Which of 11 crystals of space group R3m that contain nitrogen has a minimum direct gap of 2.4 eV, within 0.1 eV? We calculate the minimum direct gap one candidate at a time with PBE in VASP 6.6.1.

We already know the mean atomic mass of all candidates, as the following table shows.

<table>
<tr><th>candidate</th><th>mean atomic mass (u)</th></tr>
<tr><td>Sc4InN5</td><td>36.5</td></tr>
<tr><td>GeSnN2</td><td>54.8</td></tr>
<tr><td>Y3Sc2Al2N7</td><td>36.3</td></tr>
<tr><td>Y3Sc3InN7</td><td>43.9</td></tr>
<tr><td>YGaIn3N5</td><td>57.3</td></tr>
<tr><td>LiNO3</td><td>13.8</td></tr>
<tr><td>Ga4InN5</td><td>46.4</td></tr>
<tr><td>Y3Sc3GaN7</td><td>40.7</td></tr>
<tr><td>Y3Sc3AlN7</td><td>37.6</td></tr>
<tr><td>Sc4Al2InN7</td><td>31.9</td></tr>
<tr><td>HfGe2N4</td><td>54.3</td></tr>
</table>

The choice follows a trend from earlier results for crystals of space group R3m that contain nitrogen: where the mean atomic mass is higher, the minimum direct gap is mostly smaller.

The first candidate is YGaIn3N5, and its minimum direct gap comes out at 0.2 eV.

We are below the target and move to a lower mean atomic mass: LiNO3, at 13.8 u, yields 2.6 eV.

We are above the target and move to a higher mean atomic mass: Sc4Al2InN7, at 31.9 u, yields 1.7 eV.

With three runs complete, we find no crystal that meets the goal of 2.4 eV. The data and the guiding rule call for a mean atomic mass from 13.8 u to 31.9 u, and no untried candidate lies in that window. The closest we get is 2.6 eV, for LiNO3.